Calculations with PBE+D3(BJ), run in VASP, can tell us at which strain along [010] under uniaxial stress the volume per atom of ReMoTe4 (Cm) comes to 24.44 Å³, within a tolerance of 0.01 Å³. The calculations can only be carried out at a fixed set of settings, namely -1.5, -1, -0.5 and 0 %.

The first run, at 0 %, gives 24.51 Å³. With the current result too high, physics offers a clear hint: stretching a crystal usually gives it more volume. Following that hint, the search moves to −1 %, which gives 24.45 Å³. This result is within the tolerance, which brings the search to an end.